### Matching a required band gap within crystals of space group F-43m

Sought: one of 11 crystals of space group F-43m with a band gap of 0.5 eV, within 0.1 eV. Candidates are calculated one at a time with r2SCAN in VASP.

For each candidate, the mean nearest-neighbour distance from earlier calculations is:

```
candidate	mean nearest-neighbour distance (Å)
NaHfNbPbO6	2.16
In5CuSe8	2.60
LiLaHfTiO6	2.12
SrCaZrTiO6	2.13
TiMnAlPt	2.61
LiZrAlPd	2.74
KBaHfNbO6	2.19
ZnGa4CdO8	2.00
NaLaHfTiO6	2.12
Al5CuS8	2.30
KLaHfTiO6	2.14
```

Within crystals of space group F-43m, earlier results show mean nearest-neighbour distance and band gap mostly moving in opposite directions, a larger mean nearest-neighbour distance with a smaller band gap. This guides the search.

KLaHfTiO6 is calculated first and gives 2.9 eV. Too high. Next is a crystal with a larger mean nearest-neighbour distance: TiMnAlPt, at 2.61 Å. It gives 0.5 eV. This meets the target within the tolerance, so the search ends here with this crystal.